**Identifying a crystal with the target minimum direct gap among crystals that contain nitrogen**

The aim is to find, among 9 crystals that contain nitrogen, a crystal whose minimum direct gap is within 0.1 eV of 4.3 eV. Each candidate is calculated in turn with LAK in VASP. The calculations use structures previously relaxed with rev-vdW-DF2. Each candidate's mean atomic mass, already known, is listed in the table.

| candidate | structure | mean atomic mass (u) |
|---|---|---|
| CuBiHN | R3m | 71.9 |
| BN | R3m | 12.4 |
| AlB5N6 | Amm2 | 13.8 |
| InB5N6 | Cm | 21.1 |
| BN | P6_3/mmc | 12.4 |
| BSbN2 | P3m1 | 40.1 |
| CuBiNCl | R3m | 80.5 |
| HgAsI2N | Amm2 | 108.7 |
| GaN | P6_3/mmc | 41.9 |

For crystals that contain nitrogen, earlier results indicate that the minimum direct gap is mostly smaller where the mean atomic mass is higher. This guides the choice.

The first candidate, GaN, gives 2.1 eV. Too low. The next candidate has a lower mean atomic mass: BN (P6_3/mmc), at 12.4 u, gives 4.3 eV. The search therefore ends here, with this crystal as the one sought.